Finding the biaxial strain in the (001) plane at which ZnCdO2 (P-4m2) reached the mean nearest-neighbour distance we wanted

The question was at which biaxial strain in the (001) plane the mean nearest-neighbour distance of ZnCdO2 (P-4m2) would reach 2.0081 Å, within 0.0005 Å, and we answered it with LDA calculations in SIESTA. Only the settings -2.4, -1.2, 0, +1.2 and +2.4 % are admissible for the calculations.

At 0 %, the starting point, the calculation gave 2.0111 Å. Since stretching a crystal usually moves its atoms apart, and our value was too high, we went to -2.4 % next. It came out at 2.0053 Å. We drew a straight line through the last two points, which hit the target near -1.2 %. We ran at -1.2 %, the closest setting we had, and got 2.0083 Å. This result was close enough to the target of 2.0081 Å, and the search ended after three runs.